Screening of crystals of three elements with respect to Debye temperature

Which of 9 crystals of three elements has a Debye temperature of 184 K, within 20 K, was determined by calculating the Debye temperature of the candidates one by one with r2SCAN in the unnamed code.

The table below summarizes the mean atomic mass of the candidates, which was known prior to the search.

```
candidate         structure  mean atomic mass (u)
TiTaSi4                P2/c                 56.86
ScIn3C3            P6_3/mmc                 60.78
KGdTe2                 R-3m                112.89
In4Bi3As              P-43m                145.14
In2SbAs                Pmm2                106.58
NbMoN2                P-6m2                 54.22
Sc2InN3              I4/mmm                 41.13
Lu4SeS3               Pm-3m                109.38
BaTiSe3    cubic perovskite                 84.42
```

For crystals of three elements, earlier results indicate that the Debye temperature is mostly lower when the mean atomic mass is higher. This relation was applied in selecting the candidates.

A value of 705 K was obtained for the first candidate, Sc2InN3. Since the value exceeded the target, KGdTe2, with a higher mean atomic mass of 112.89 u, was calculated next, yielding 189 K. With this value, the crystal sought was found, and no further candidates were examined.